In search of the right biaxial strain in the (11-20) plane: the minimum direct gap of CdS (NiAs type)

Calculations with PBEsol, performed in Quantum ESPRESSO, are used to locate the biaxial strain in the (11-20) plane at which CdS (NiAs type) has a minimum direct gap of 0.232 eV, within 0.010 eV. The atomic positions and cell shapes come from a prior relaxation at the PBE level. Within this study, a crystal can be computed at 0, +1, +2 and +3 % only.

At 0 %, the starting point, the calculation returns 0.388 eV. With the extreme setting of the first run giving too high a result, every remaining candidate lay on a single side of it. Of these, +1 % was tried next, and the calculation returned 0.301 eV. A straight line through the last two runs reaches the target at about +1.8 %. The nearest available setting is +2 %, which gives 0.230 eV. That is close enough to the target of 0.232 eV, so the search stops after three runs.